## How to pick, from crystals of space group P-6m2, a crystal with a chosen volume per atom

Which of 9 crystals of space group P-6m2 has a volume per atom of 29.52 Å³, within 0.60 Å³? We calculate the volume per atom with TPSS in VASP, one candidate at a time. Here is the mean atomic mass of each candidate, known before the search begins.

| candidate | mean atomic mass (u) |
|---|---|
| NiMo5 | 90 |
| TiNbAlC | 45 |
| ZrHfN2 | 74 |
| ZrTiN2 | 42 |
| BaPtSb | 151 |
| NiRu5 | 94 |
| AlGaIn2O6 | 42 |
| Y4AsPSe3 | 78 |
| Sc5InN6 | 35 |

A useful pattern from earlier results: among crystals of space group P-6m2, a higher mean atomic mass mostly comes with a larger volume per atom. We will use this as a guide. To begin, we take AlGaIn2O6, which gives 11.45 Å³. We are below the target, so we go to BaPtSb, whose mean atomic mass of 151 u is higher. This gives 29.65 Å³. This lies within the tolerance, so the search ends with this crystal.